Calculations with r2SCAN+rVV10 in VASP are used to find the biaxial strain in the (0001) plane at which the density of CdHgTeS (P3m1) equals 6.599 g/cm³ to within 0.020 g/cm³. Runs can only be made at the following settings: -2, -1, 0, +1 and +2 %.

A first run at 0 % gives a value of 6.521 g/cm³.

The result so far is too low, and stretching a crystal usually lowers its density. On that basis the search continues with -1 %, which returns 6.598 g/cm³.

That meets the target of 6.599 g/cm³ within the set tolerance, so no further runs are needed.